Which of 9 crystals of space group P312 has a maximum zone-centre phonon frequency without LO shift of 697.2 cm⁻¹, within 10.0 cm⁻¹? We calculate the maximum zone-centre phonon frequency without LO shift for one candidate at a time with PET-OMat-S in UPET.

The table below lists the volume per atom of each candidate from earlier calculations.

| candidate | volume per atom (Å³) |
|---|---|
| ZrMoN2 | 11.2 |
| TiNbAl10 | 16.3 |
| HfMoN2 | 11.0 |
| TiMoN2 | 9.9 |
| LaZrTaO6 | 14.7 |
| ZnSnPbCl6 | 27.6 |
| Al10NiW | 15.3 |
| SrMoGeO6 | 13.8 |
| Li2FeP2Te6 | 26.7 |

Among crystals of space group P312, a larger volume per atom has mostly gone with a lower maximum zone-centre phonon frequency without LO shift in earlier results. The search uses this to choose candidates.

First we calculate SrMoGeO6: the maximum zone-centre phonon frequency without LO shift is 730.0 cm⁻¹.

The result exceeds the target. We pick a crystal with a larger volume per atom, Al10NiW at 15.3 Å³, and obtain 391.9 cm⁻¹.

A straight line through the last two results puts the target at a volume per atom of about 13.9 Å³. Of those left, LaZrTaO6 comes nearest (14.7 Å³), and it gives 711.0 cm⁻¹.

This search ends after three runs with no match for the target of 697.2 cm⁻¹. By the search rule, the volume per atom of the wanted crystal should lie between 14.7 Å³ and 15.3 Å³. No candidate left on the list has a volume per atom there. The best result so far was that of LaZrTaO6, at 711.0 cm⁻¹.